Matching a wanted band gap among crystals that contain germanium

My aim was a crystal with a band gap of 2.4 eV, within 0.2 eV, chosen from 11 crystals that contain germanium. I calculated each candidate's band gap in turn with PBE+D3(BJ) in CP2K. The geometries were relaxed beforehand, using PBE. The table gives the mean atomic mass of each candidate, which I knew beforehand:

```
candidate,structure,mean atomic mass (u)
SiGeN2O,P2_1,28.95
Si3GeN4O2,P1,24.49
SiGe3O8,P2/m,31.16
Si2GeN4,spinel,26.40
Si3GeC2,I-4m2,30.15
Ga2Cd3GeO8,Cm,48.38
GeSn4C3,R3m,72.94
Cu2GeSe3,Imm2,72.77
Si3Ge3N8,R-3m,29.59
Si5GeN8,Pm,23.22
ZnGeO3,C2/c,37.20
```

To pick the next candidate, I leaned on a pattern seen in earlier results for crystals that contain germanium: where the mean atomic mass is higher, the band gap is mostly smaller.

The search opens with Si2GeN4, whose band gap turns out to be 3.0 eV. Since the value is too high, I chose Si3GeC2, with a mean atomic mass of 30.15 u, which is higher. The result is 0.0 eV. Fitting a straight line to the last two results suggests a mean atomic mass of about 27.15 u. The nearest remaining candidate, SiGeN2O with 28.95 u, gives 3.6 eV. The value is too high, so the next candidate has a higher mean atomic mass: Si3Ge3N8, at 29.59 u, giving 2.5 eV. This is the crystal I was looking for, and the search ends after four runs.